Matching a wanted minimum direct gap within crystals that contain potassium

Target: a minimum direct gap of 3.6 eV within 0.2 eV, among 12 crystals that contain potassium. Each candidate is calculated in turn with HSE06 in VASP 6.6.1. The mean nearest-neighbour distance of each candidate is known from earlier calculations:

```
candidate         structure  mean nearest-neighbour distance (Å)
KScS2                  R-3m                                 2.75
KNbO3      cubic perovskite                                 2.15
KO                 P4_2/mnm                                 2.04
K3SbO4                P-43n                                 2.19
KLiZnTe2              I-4m2                                 2.93
Rb2KNb3O9              P3m1                                 2.05
K2CO3              P6_3/mcm                                 1.79
KZnP               P6_3/mmc                                 2.74
KCdF3      cubic perovskite                                 2.40
KN3                    R-3m                                 1.60
KLiMgTe2              I-4m2                                 3.01
KLiCdTe2              I-4m2                                 3.05
```

In earlier results for crystals that contain potassium, the minimum direct gap is mostly smaller where the mean nearest-neighbour distance is larger. Candidates are chosen accordingly.

First candidate: KLiMgTe2, giving 3.2 eV. To bring the value up, KLiZnTe2 with a smaller mean nearest-neighbour distance (2.93 Å) is calculated next: 2.4 eV. The result for KLiZnTe2 goes the wrong way, showing that mean nearest-neighbour distance is not all that counts. The search continues. To bring the value up, KCdF3 with a smaller mean nearest-neighbour distance (2.40 Å) is calculated next: 6.8 eV. A straight line through the last two points calls for a mean nearest-neighbour distance of about 2.79 Å. KScS2, whose mean nearest-neighbour distance is 2.75 Å, comes nearest and gives 3.7 eV. With the result inside the tolerance of the target, this crystal is the one sought. The search took four runs.